Which thickness of a film with (110) faces puts the mean nearest-neighbour distance of YRh (CsCl type) at 2.742 Å, within 0.007 Å? Calculations with PBEsol in VASP settle it. Runs are only available at 4.8, 9.6, 14.4 and 19.1 Å.

Starting at 19.1 Å: 2.880 Å. The value from the first run, at the edge of the available settings, is too high. That leaves one direction only, and 9.6 Å gives 2.834 Å.

Correct direction, too small a step. Next run at 4.8 Å: 2.743 Å. This is within the tolerance, and the search is done.